Here the aim is to adjust the biaxial strain in the (100) plane until the volume per atom of Ta2O5 (Cmmm) comes within 0.03 Å³ of 14.00 Å³. Each run is a calculation with PBEsol in VASP. It should be kept in mind that runs are possible at -1, 0, +1 and +2 % and at no other settings.

At 0 %, the calculated value is 13.82 Å³. The current value is too low. From physics we expect the following: stretching a crystal usually gives it more volume. Following this, we continue with +2 % and obtain 14.18 Å³.

The last two runs define a straight line, which crosses the target at approximately +1.0 %. At the nearest available setting, +1 %, we obtain 14.00 Å³. This lies within the tolerance, and we stop the search at this point.